The question considered here is which strain along [0001] under uniaxial stress gives ZnCd3Te2Se2 (P3m1) a volume per atom of 31.07 Å³, to within 0.02 Å³. It is answered with SevenNet-0 calculations carried out in SevenNet 0.13.0. The set of settings at which calculations were possible is limited to -4.5, -3, -1.5 and 0 %.

The starting point is 0 %, for which the calculation returns 31.33 Å³. The value obtained so far is too high. Since stretching a crystal usually gives it more volume, the next run uses -3 %, which gives 31.06 Å³. The target is thus reached within the tolerance, and the search ends here.